A screen of crystals that contain silver by volume per atom

Which of 11 crystals that contain silver had a volume per atom of 16.7 Å³, within 0.6 Å³? The volume per atom was calculated for one candidate at a time with PBE+D3(BJ) in VASP.

The table gives the mean atomic mass of each candidate, known in advance.

```
candidate          mean atomic mass (u)
ScAgI4 (P2/m)                       110
AgBiSe2 (P3m1)                      119
Li2Ag4O3 (P-3m1)                     55
In2AgBi2 (I4mm)                     151
AgAuI2O8 (R3m)                       57
AgSbBr4 (P2/m)                       92
ZnIn2Ag2S5 (P3m1)                    67
AlGaAg2Se2O2 (Pm)                    63
Ag2TeO4 (Fddd)                       58
GaAgSeS (Pm)                         72
AgAuICl (Pmm2)                      117
```

Earlier results for crystals that contain silver showed that those with a higher mean atomic mass mostly had a larger volume per atom, and this guided the choice.

The calculation for Li2Ag4O3, the first candidate, gave 12.5 Å³. The result fell short, so a crystal with a higher mean atomic mass came next. ZnIn2Ag2S5, at 67 u, gave 24.3 Å³. Fitting a straight line to the two latest results gave a mean atomic mass of about 59 u. The nearest remaining candidate, Ag2TeO4 with 58 u, yielded 15.5 Å³. Since the value was below the target, AlGaAg2Se2O2 was tried next, with a higher mean atomic mass of 63 u. The result was 16.9 Å³. That was close enough to 16.7 Å³, so this crystal was the one the search had been looking for. It took four runs.